### Matching a wanted defect formation energy within point defects in crystals that contain indium

This section looks for a defect formation energy of -3.649 eV, within 0.200 eV, among 11 point defects in crystals that contain indium. We compute the defect formation energy of each candidate separately, with PBEsol in Quantum ESPRESSO.

The table below gives the maximum shift of a host atom of every candidate. These values come from earlier calculations.

| candidate | crystal structure | defect | max. shift of a host atom (Å) |
|---|---|---|---|
| ScGa2InO6 | R3 | Ga-on-In antisite, cell of 40 atoms | 0.2 |
| AlGa2InO6 | Cm | O vacancy (next to 1 Ga and 2 In), cell of 29 atoms | 0.4 |
| GaInP2 | R3m | Ga vacancy, cell of 27 atoms | 2.2 |
| ScInCu2O4 | P-3m1 | In vacancy, cell of 31 atoms | 0.3 |
| InAs | zinc blende | As vacancy, cell of 31 atoms | 0.3 |
| Y2InN3 | P-3m1 | Y-on-In antisite, cell of 24 atoms | 0.0 |
| Al2InN3 | P3m1 | N vacancy (site 3 of 6), cell of 35 atoms | 0.2 |
| AlGaInP3 | Imm2 | In vacancy, cell of 29 atoms | 0.4 |
| GaInO3 | R32 | O vacancy (next to 2 Ga and 2 In), cell of 39 atoms | 0.3 |
| AlIn3N4 | P3m1 | In-on-Al antisite, cell of 32 atoms | 0.2 |
| In2CdSe4 | P-42m | F interstitial, cell of 29 atoms | 0.2 |

Earlier work on point defects in crystals that contain indium shows a trend. A larger maximum shift of a host atom mostly comes with a higher defect formation energy. The next candidate is chosen with this in mind.

We start with the O vacancy in GaInO3. The calculated defect formation energy is 3.423 eV. Too high. The next candidate should have a smaller maximum shift of a host atom. The Y-on-In antisite in Y2InN3, at 0.0 Å, gives -3.715 eV. This meets the target of -3.649 eV, so the search ends here.